### Mean nearest-neighbour distance of Mo2SeS3 (single layer) as a function of share of S replaced by Te

Search for the share of S replaced by Te that brings the mean nearest-neighbour distance of Mo2SeS3 (single layer) to 2.5700 Å, within 0.0100 Å. The values are calculated with r2SCAN in VASP. Only the following settings are available: 0, 16.7, 66.7, 83.3 and 100 %.

At 0 %, the first run gives 2.4239 Å. The first run used a setting at one end of the range. Its result was too low. Only settings on one side remain. The next run uses 66.7 % and gives 2.5322 Å.

The last two runs define a straight line. It hits the target near 90 %. The run at 83.3 %, the nearest setting, gives 2.5688 Å. The value 2.5688 Å at 83.3 % is within tolerance. The search ends after three runs.

For reference, all runs are shown below in order of execution.

\begin{tabular}{lr}
\hline
share replaced (\%) & mean nearest-neighbour distance (Å) \\
\hline
0 & 2.4239 \\
66.7 & 2.5322 \\
83.3 & 2.5688 \\
\hline
\end{tabular}